### Reaching a chosen density in BaHfO2F2 (R3m) by adjusting the pressure

For BaHfO2F2 (R3m), the pressure giving a density of 7.388 g/cm³ within 0.010 g/cm³ is sought through PBE calculations in Quantum ESPRESSO. The accessible settings are limited to 0, 1.5, 3 and 4.5 GPa.

The first run, at 1.5 GPa, gives 7.222 g/cm³.

Because pressure raises the density, a result that is too low points to 3 GPa as the next setting. This run gives 7.310 g/cm³.

Following a straight line through the latest pair of runs points to roughly 4.3 GPa. The calculation at 4.5 GPa returns 7.395 g/cm³.

Since this matches the target of 7.388 g/cm³ within the tolerance, no further runs are needed.